Problem: from 10 films that contain bromine, find a crystal with an electron affinity of 1.96 eV (tolerance 0.10 eV). The electron affinity is computed with PBE in GPAW 26.7.0 for one candidate at a time.

Values of band gap, known from earlier calculations, are as follows for each candidate.

```
candidate           crystal structure                     film  band gap (eV)
GaCuAsBr(11-20)                   R3m                    6.1 Å          1.017
CsRbSnBr6(110)                  F-43m                    7.9 Å          1.717
BaBrCl(100)                    P4/nmm                    9.9 Å          4.696
TiBrCl(100)                    P4/nmm                    9.2 Å          0.279
Sr2Ca3Br10(001)                     –  11 Å, Sr at the surface          4.081
SrCaBr4(11-20)                   R-3m                    7.8 Å          3.458
Hg2PBr(11-20)                     R3m                    4.3 Å          1.968
CsLiBr2(100)                   P4/nmm                   10.5 Å          4.245
LiCuHBr(11-20)                    R3m                    5.6 Å          2.378
CsKPtBr3Cl3(11-20)                R3m                   11.2 Å          1.649
```

For films that contain bromine, earlier results suggest that a larger band gap usually comes with a smaller electron affinity, so the choice follows that trend. The search begins with CsLiBr2(100), and the result is 1.76 eV. The value is too low. Moving to a smaller band gap, we calculate Sr2Ca3Br10(001), whose band gap is 4.081 eV, and obtain 1.92 eV. Its result lies within the tolerance, so this is the crystal that was looked for.